Using VASP 6.6.1 at the rev-vdW-DF2 level, we searched for the biaxial strain in the (0001) plane giving ScGe2SbS5 (P3m1) a volume per atom of 21.35 Å³, within 0.05 Å³. Calculations can only be run at the following settings: -2, -1, 0, +1 and +2 %.

At +2 % the result is 21.89 Å³. The current value is too high. As stretching a crystal usually gives it more volume, +1 % is the sensible next step, and it gives 21.63 Å³. A straight line through the last two runs reaches the target at about -0.1 %. The nearest available setting is 0 %, which gives 21.36 Å³. This is close enough to 21.35 Å³, and the search ends after three runs.

Every run mentioned above appears in the table that follows, listed in order of calculation.

| strain (%) | volume per atom (Å³) |
|---|---|
| 2 | 21.89 |
| 1 | 21.63 |
| 0 | 21.36 |